Which of 10 crystals of three elements has an effective electron mass of 0.33 mₑ, within 0.01 mₑ? The effective electron mass is calculated with PBE+D2 in Quantum ESPRESSO, one candidate at a time. The crystal structures had been relaxed beforehand with a different method, PBE. For each candidate, previous calculations provide the band gap, as shown below.

| candidate | structure | band gap (eV) |
|---|---|---|
| Al4Sb3As | Amm2 | 0.42 |
| ZnSiAs2 | I-42d | 0.87 |
| MgSiAs2 | I-42d | 1.26 |
| Sc3InN4 | Pm-3m | 0.53 |
| SiGe5N8 | F-43m | 1.92 |
| Sr2NF | R-3m | 1.47 |
| Al4AsP3 | Amm2 | 1.35 |
| Si4SnC5 | P3m1 | 0.62 |
| CdSiAs2 | I-42d | 0.37 |
| Si4GeC5 | P3m1 | 1.49 |

Among crystals of three elements, a larger band gap has in earlier results mostly gone with a larger effective electron mass. The search makes use of this. The first candidate is Si4GeC5, whose effective electron mass comes out as 0.37 mₑ. The value lies above the target. The next candidate has a smaller band gap: Al4AsP3, at 1.35 eV, which gives 0.31 mₑ. By a linear estimate from the last two results, the target corresponds to a band gap of about 1.40 eV. The nearest remaining candidate is Sr2NF, at 1.47 eV. It gives 0.33 mₑ. This crystal fulfils the requirement. No further candidates are examined.